A minimum direct gap of 2.16 eV, within 0.10 eV, is the target of this search among 12 crystals of space group Cm. For each candidate, the minimum direct gap is obtained from a separate PBEsol calculation in the unnamed plane-wave code. The volume per atom of each candidate, known from earlier calculations, is listed below.

```
candidate     volume per atom (Å³)
Sc2Pb2Te5                    31.52
Zn2CdTe2S                    26.51
Ga2In2AsP3                   23.25
Al5In3P8                     22.14
Sc2GaIn2N5                   11.40
Mg5SnO6                      13.09
ScInO3                       12.50
ScAlO3                       10.67
Li2MgSiSe3S                  22.17
Al2B4Sb2As3P                 17.68
Si4SnC5                      11.29
Al2SiGeO7                    10.49
```

Earlier results for crystals of space group Cm show that those with a larger volume per atom mostly have a smaller minimum direct gap. This is used to guide the choice of candidates.

For Zn2CdTe2S, the first candidate, the calculated minimum direct gap is 0.68 eV. This result is below the target, so a crystal with a smaller volume per atom is taken next: Al2B4Sb2As3P, whose volume per atom is 17.68 Å³. It gives 0.49 eV. The calculation of Al2B4Sb2As3P does not follow the rule of thumb, as the result moved away from the target. Other factors besides the volume per atom are thus involved, and the search continues. A smaller volume per atom is sought in the next candidate because the last result lies below the target. This leads to Al2SiGeO7, with 10.49 Å³, which gives 3.67 eV. A linear estimate from the last two results places the target near a volume per atom of 13.90 Å³. The closest remaining candidate is Mg5SnO6, at 13.09 Å³, which yields 2.15 eV. This crystal is therefore accepted as the one looked for, and the search is concluded.